### Finding the biaxial strain in the (010) plane at which Fe3NiB4 (Imm2) reaches a wanted density

For Fe3NiB4 (Imm2), we ask which biaxial strain in the (010) plane gives a density of 7.119 g/cm³, with a tolerance of 0.010 g/cm³, and answer it with PBEsol runs in VASP. Runs can be performed at -1.2, 0, +1.2 and +2.4 %, but not at any intermediate setting.

The first calculation, at 0 %, yields 7.197 g/cm³. The value we have is too high, and stretching a crystal usually lowers its density. This places the next run at +1.2 %, which returns 7.112 g/cm³. That result meets the target of 7.119 g/cm³ within the tolerance, and we stop after two runs.